Consider 9 films with (110) faces that contain molybdenum. Using r2SCAN in VASP 6.6.1, we calculate the work function candidate by candidate until one reaches 4.59 eV within 0.01 eV.

The mean nearest-neighbour distance of every candidate is already known from earlier calculations, and the values are collected in the following table.

| candidate | crystal structure | film | mean nearest-neighbour distance (Å) |
|---|---|---|---|
| W3Mo4(110) | C2/m | 8.6 Å | 2.61 |
| RuMoSi(110) | half-Heusler | 8.1 Å | 2.42 |
| WMo2(110) | I4/mmm | 4.4 Å | 2.56 |
| Nb2Mo3(110) | I4/mmm | 6.7 Å | 2.69 |
| Mo(110) | bcc | 11.1 Å | 2.66 |
| Mo6C5(110) | C2/m | 4.4 Å | 2.02 |
| V2RuMo(110) | Heusler | 4.2 Å | 2.44 |
| ReMoTe2S2(110) | Imm2 | 15.0 Å | 2.48 |
| NbMo(110) | CsCl type | 6.8 Å | 2.75 |

For films with (110) faces that contain molybdenum, earlier results indicate that mean nearest-neighbour distance and work function mostly rise together: those with a larger mean nearest-neighbour distance tend to have a larger work function. We let this steer the search.

The search opens with W3Mo4(110), whose work function is 4.37 eV.

This is too low, so we turn to a crystal with a larger mean nearest-neighbour distance: NbMo(110), whose mean nearest-neighbour distance is 2.75 Å. It gives 4.59 eV.

We have therefore found the crystal we were looking for, after two runs in total.